For Mo4Te3S5 (Pm), the strain along [010] under uniaxial stress is varied until the volume per atom comes to 20.808 Å³ within 0.020 Å³. Runs use UPET 0.3.1 with PET-MAD-S 1.6+D3(BJ). The available settings are 0, +1, +2 and +3 %. Runs at other settings are not possible.

The search starts at 0 % with a result of 20.660 Å³.

It is known that stretching a crystal usually gives it more volume. As the value so far is too low, +1 % is chosen next and yields 20.796 Å³. This meets the target 20.808 Å³ within the tolerance. The search ends here, after two runs.